The question here is which of 10 crystals that contain cobalt has a transverse speed of sound of 0.91 km/s, within 0.02 km/s. We calculate the transverse speed of sound for one candidate at a time, using SevenNet-l3i5 in SevenNet.

The candidates and their volume per atom, as known from earlier calculations, are these:

```
candidate            volume per atom (Å³)
Al8Co3Ir5 (Pmmm)                     12.9
CoNi3Si3Ge (Pm)                      12.4
TaCo2Ir (P4/mmm)                     13.3
InCoAu2 (P3m1)                       17.2
TiIn2Co5N2 (I4/mmm)                  11.9
Fe2CoPt (Pmmm)                       12.4
Hf2CoNi3Si4 (C222)                   13.6
V4Co4Si3Ge (P-43m)                   13.6
Co2Ni2RuSi10 (R3m)                   13.4
Co3Ni5 (P2/m)                        10.7
```

In crystals that contain cobalt, as earlier results show, the transverse speed of sound mostly decreases as the volume per atom becomes larger. This served as our guide in the search. The first candidate is TiIn2Co5N2, and its transverse speed of sound comes out as 2.56 km/s. The result is above the target. We therefore pick InCoAu2, whose volume per atom is larger at 17.2 Å³, and obtain 0.92 km/s. Since this crystal meets the target, we stop here.